At which biaxial strain in the (001) plane does the density of CoSn2 (I4/mcm) reach 9.00 g/cm³, give or take 0.03 g/cm³? Calculations with PET-OMat-S in UPET 0.3.1 can answer that. Only -1.5, 0, +1.5 and +3 % are available as settings for the runs.

At 0 %, the first calculation comes out at 8.82 g/cm³. The value so far is too low. Since stretching a crystal usually lowers its density, the next setting to try is −1.5 %, which gives 9.02 g/cm³. With this result inside the tolerance, the search is complete after two runs. An interpolation between the runs suggests that exactly 9.00 g/cm³ would come at about −1.35 %.